The task is to find, among 13 crystals of three elements, a crystal whose minimum direct gap is 0.55 eV to within 0.10 eV. Each candidate is calculated separately using GPAW 26.7.0 with PBEsol. The starting point was a set of structures relaxed earlier with LDA.

For every candidate I already have the mean atomic mass, given in this table.

| candidate | structure | mean atomic mass (u) |
|---|---|---|
| SrLiSb | Pnma | 72.1 |
| Si2GeO6 | C222 | 25.0 |
| HfSnO4 | Cmmm | 60.2 |
| ScInN2 | P3m1 | 46.9 |
| TiSiO4 | P-6m2 | 23.3 |
| MgHgSe2 | R3m | 95.7 |
| BaSnO3 | cubic perovskite | 60.8 |
| ZrSiO4 | Cmmm | 30.6 |
| Ga4AsP3 | Pmm2 | 55.8 |
| Zr2TiO6 | Immm | 36.3 |
| ZrSnS4 | Imma | 56.4 |
| Si3SnO8 | R3m | 27.6 |
| GaAlAs2 | P-4m2 | 61.6 |

Earlier results for crystals of three elements show that those with a higher mean atomic mass mostly have a smaller minimum direct gap, and I used this to guide my choice.

Starting with GaAlAs2, I get 1.23 eV for the minimum direct gap. The value is above the target. I therefore chose SrLiSb, with its higher mean atomic mass of 72.1 u, and got 0.54 eV. This crystal meets the target of 0.55 eV, and I stopped the search here.